Which of the crystals that contain niobium meets a density of states near the Fermi level target

Of 8 crystals that contain niobium, which reaches a density of states near the Fermi level of 0.72 states/eV per atom (tolerance 0.01 states/eV per atom)? Each candidate is calculated in turn with PBE in Quantum ESPRESSO. Earlier calculations give the following mean nearest-neighbour distance for the candidates.

| candidate | structure | mean nearest-neighbour distance (Å) |
|---|---|---|
| NbGa2 | P6_222 | 2.7055 |
| TiNb | CsCl type | 2.8280 |
| NbNi3 | I4/mmm | 2.5716 |
| NbPb2BiO6 | P4/mmm | 2.2511 |
| Hf3NbN4 | R-3m | 2.2461 |
| TiNbSi2 | Pmmm | 2.6031 |
| NbCrSi | P-62m | 2.4806 |
| TiNbO4 | Cmmm | 2.0014 |

For crystals that contain niobium, mean nearest-neighbour distance and density of states near the Fermi level have mostly risen together in earlier results: a larger mean nearest-neighbour distance, a higher density of states near the Fermi level. Candidates are picked accordingly. For TiNbSi2, calculated first, the result is 0.60 states/eV per atom. Since the value is below the target, NbGa2 follows, with its larger mean nearest-neighbour distance of 2.7055 Å. It gives 0.71 states/eV per atom. The target was 0.72 states/eV per atom, and this crystal meets it. Search stopped after two runs.